**Searching among films with (100) faces that contain sulfur for a given work function**

Which of 12 films with (100) faces that contain sulfur has a work function of 4.450 eV, within 0.060 eV? To answer this, we calculate the work function of one candidate after another with PBE in VASP. We begin from the values of mean nearest-neighbour distance found in earlier calculations, which are given for each candidate in the table.

| candidate | crystal structure | film | mean nearest-neighbour distance (Å) |
|---|---|---|---|
| Pd4S(100) | P-42_1c | 10.4 Å | 2.321 |
| Ir3Te4S2(100) | – | 10 Å, S at the surface | 2.517 |
| ZrSiS(100) | P4/nmm | 8.9 Å | 2.570 |
| V3Mn3S2O10(100) | – | 10 Å, S at the surface | 1.921 |
| CoSbS(100) | Pmn2_1 | 5.5 Å | 2.230 |
| Pb5SeS4(100) | Immm | 6.4 Å | 2.916 |
| TaInS2O2(100) | Cmmm | 10.1 Å | 2.134 |
| CoMo2S4(100) | C2/m | 11.3 Å | 2.280 |
| Pd3Pt3Te2S4(100) | – | 9 Å, Te at the surface | 2.366 |
| Nb3W3S2O10(100) | – | 11 Å, S at the surface | 2.047 |
| Ir5S2O8(100) | – | 11 Å, S at the surface | 2.013 |
| YFeAsS(100) | P4/nmm | 6.7 Å | 2.467 |

For films with (100) faces that contain sulfur, earlier results indicate that the work function is mostly smaller where the mean nearest-neighbour distance is larger. The choice of candidate is guided accordingly.

The first calculation, for Ir5S2O8(100), yields a work function of 5.344 eV.

As the result is too high, we proceed to Pd4S(100), whose mean nearest-neighbour distance of 2.321 Å is larger. The calculation gives 4.778 eV.

From a linear estimate based on the last two results, the target should lie at a mean nearest-neighbour distance of about 2.499 Å. The nearest candidate left is Ir3Te4S2(100) (2.517 Å), which gives 5.277 eV.

The rule of thumb fails for Ir3Te4S2(100), whose result lies further from the target. Other factors besides the mean nearest-neighbour distance must play a part. We continue the search. Since the value is too high, the next candidate should have a larger mean nearest-neighbour distance. We choose Pb5SeS4(100) (2.916 Å), which gives 4.327 eV.

The value lies below the target, which points to a crystal with a smaller mean nearest-neighbour distance. For ZrSiS(100), with 2.570 Å, the result is 4.458 eV.

This crystal is therefore the one sought, and the search ends here.